This brief records a search among 10 tellurium-doped crystals for a substitution energy of 3.4 eV (tolerance 0.1 eV). Each candidate is calculated in turn with UPET 0.3.1 at the PET-OMat-S level. For each candidate, the change in volume per atom has already been calculated. These values are as follows.

```
candidate,crystal structure,defect,change in volume (%)
Al4SbAsP2,R3m,"Te-doped, cell of 32 atoms",-0.042
Al4As3P,Pmm2,"Te-doped, cell of 32 atoms",1.405
Li3ClO,Pm-3m,"Te-doped, cell of 40 atoms",4.083
AlGa2As2P,P3m1,"Te-doped, cell of 24 atoms",2.560
Ni3Sn2S2,R-3m,"Te-doped, cell of 28 atoms",2.222
SrLiSb,Pnma,"Te-doped, cell of 24 atoms",0.299
Mg2AsH,P4/mmm,"Te-doped, cell of 32 atoms",2.991
LaCuSO,P4/nmm,"Te-doped, cell of 32 atoms",2.733
GeSe2,I-42d,"Te-doped, cell of 48 atoms",0.898
AlP,wurtzite,"Te-doped, cell of 36 atoms",1.756
```

Among tellurium-doped crystals, a larger change in volume per atom has in earlier results mostly gone together with a higher substitution energy. The search makes use of this tendency. For the first candidate, Te-doped Ni3Sn2S2, the substitution energy comes out as 1.0 eV. Being too low, the last result points to a larger change in volume per atom. Te-doped Li3ClO, with 4.083 %, is calculated next and gives 3.4 eV. With this result inside the tolerance, the crystal is identified and the search stops.